The search covers 10 niobium-doped crystals. Its aim is a change in volume per atom of 3.38 %, within 0.20 %. Each step is one calculation with LDA in VASP. The table below lists one value per candidate. That value is the distance to the site's neighbours, taken from earlier calculations.

| candidate | crystal structure | defect | mean distance to neighbours (Å) |
|---|---|---|---|
| TaMoC2 | P-6m2 | Nb-doped, cell of 36 atoms | 2.252 |
| VO2 | P4_2/mnm | Nb-doped, cell of 24 atoms | 1.971 |
| HfTiMn2O6 | R3 | Nb-doped, cell of 40 atoms | 2.029 |
| SiO2 | P4_2/mnm | Nb-doped, cell of 24 atoms | 1.966 |
| Fe2SiO4 | spinel | Nb-doped, cell of 28 atoms | 1.869 |
| ZrCo2 | cubic Laves | Nb-doped, cell of 24 atoms | 2.792 |
| WMoO6 | P4mm | Nb-doped, cell of 32 atoms | 1.964 |
| LaYTa2O8 | P2 | Nb-doped, cell of 24 atoms | 2.013 |
| TiSiO4 | Cmmm | Nb-doped, cell of 24 atoms | 1.965 |
| TaVC2 | R-3m | Nb-doped, cell of 28 atoms | 2.186 |

For niobium-doped crystals, the distance to the site's neighbours and the change in volume per atom tend to move in opposite directions. A larger distance to the site's neighbours usually means a smaller change in volume per atom. The search uses this pattern. For Nb-doped LaYTa2O8, the first candidate, the change in volume per atom is -0.20 %. A result that is too low calls for a smaller distance to the site's neighbours. The candidate Nb-doped Fe2SiO4 has 1.869 Å. It yields 3.38 %. This is the crystal sought. The search stops after two runs.